## Which of the crystals that contain niobium has the wanted density of states near the Fermi level

This part records a search among 11 crystals that contain niobium for a density of states near the Fermi level of 0.506 states/eV per atom, within 0.030 states/eV per atom. Each candidate was calculated on its own with LAK in VASP 6.6.1.

From earlier calculations I already have the mean nearest-neighbour distance of every candidate. They are listed here:

```
candidate	mean nearest-neighbour distance (Å)
NbPtRh2 (P4/mmm)	2.7856
TiNbGe2 (Cmmm)	2.6414
Nb2W3 (I4/mmm)	2.7954
TaNbRu2 (I4/mmm)	2.7846
HfNbB4 (P6/mmm)	2.0397
NbNi3 (I4/mmm)	2.5999
BaNbO3 (cubic perovskite)	2.2585
NbV (Cmmm)	2.6869
KYNb2O6 (I-42m)	2.1432
NbCr2WN2 (P4mm)	2.1111
Ta3NbC4 (Cmmm)	2.2399
```

The choice of candidates follows earlier results for crystals that contain niobium: there, those whose mean nearest-neighbour distance is larger mostly have a density of states near the Fermi level that is higher as well.

The first candidate was KYNb2O6. Its density of states near the Fermi level came out as 0.411 states/eV per atom.

That is too low, so I moved to a crystal with a larger mean nearest-neighbour distance: BaNbO3, at 2.2585 Å. It gave 0.279 states/eV per atom.

BaNbO3 did not follow the rule of thumb: its result moved away from the target. So the mean nearest-neighbour distance is only part of the picture, and the search continued. To bring the value up, I turned to a crystal with a larger mean nearest-neighbour distance. That was NbNi3, at 2.5999 Å, which gave 0.426 states/eV per atom.

The last two results place the target at a mean nearest-neighbour distance of about 2.7857 Å on a straight line. Nearest among the remaining crystals is NbPtRh2 (2.7856 Å), which gave 0.687 states/eV per atom.

Following a straight line through the last two results leads to a mean nearest-neighbour distance of about 2.6568 Å. I ran TiNbGe2, the nearest remaining candidate at 2.6414 Å, and obtained 0.494 states/eV per atom.

With this result within the tolerance, the search is over after five runs, and this is the crystal I was after.